Among 10 crystals of space group Cmcm, the goal is a minimum direct gap of 4.706 eV, within 0.100 eV. Candidates are calculated individually with mBJ using VASP. For the structures themselves, a relaxation with PBE was done first, and these calculations start from it.

Here is the mean atomic mass of every candidate, which is already available.

```
candidate  mean atomic mass (u)
KAuO2                      67.0
K2CuSb                     65.9
MgMn2Se3                   61.8
Y3TaO7                     50.9
WO3                        58.0
SrCuBiO3                   68.0
Na2AuP                     68.5
TaSbO5                     54.7
K2AgSb                     77.0
Y2ZrO5                     43.6
```

To choose the next candidate, it helps that for crystals of space group Cmcm a higher mean atomic mass has mostly gone with a smaller minimum direct gap in earlier results.

I started with Y2ZrO5, whose minimum direct gap comes out as 5.672 eV. The value is above the target. A crystal with a higher mean atomic mass is needed, so I took Y3TaO7 (mean atomic mass of 50.9 u), and it gives 4.775 eV. This crystal matches the target within tolerance, which ends the search.